Target: a density of states near the Fermi level of 0.34 states/eV per atom for ZrN (rock salt), within 0.01 states/eV per atom, set by share of N replaced by C. Runs use PBE in Quantum ESPRESSO 7.5. The choice of setting is restricted to 0, 25, 50, 75 and 100 %.

Starting at 50 % gives 0.26 states/eV per atom. Too low. One run gives no direction, so a second is made at 25 %: 0.29 states/eV per atom. The last step went the right way but not far enough, so the next run is at 0 %, further on. It gives 0.34 states/eV per atom. The target 0.34 states/eV per atom is met within the tolerance, which ends the search after three runs.